At what share of Co replaced by Rh is the lattice parameter c of Co3Ir (Pmm2) 4.4343 Å, to within 0.0100 Å? We find out with PET-OMat-S calculations in UPET 0.3.1. Runs are possible only at 0, 33.3, 66.7 and 100 %.

The first run, at 100 %, gives 4.7275 Å.

The opening run takes an extreme setting. Its value comes out too high, so only the settings on one side stay in play. Next is 33.3 %, which gives 4.5050 Å.

By a straight line through the two latest runs, the target falls at about 12 %. The closest setting, 0 %, yields 4.4375 Å.

With this result inside the tolerance, the search ends. It takes three runs in all.

In order of execution, the runs are as follows.

| share replaced (%) | c (Å) |
|---|---|
| 100 | 4.7275 |
| 33.3 | 4.5050 |
| 0 | 4.4375 |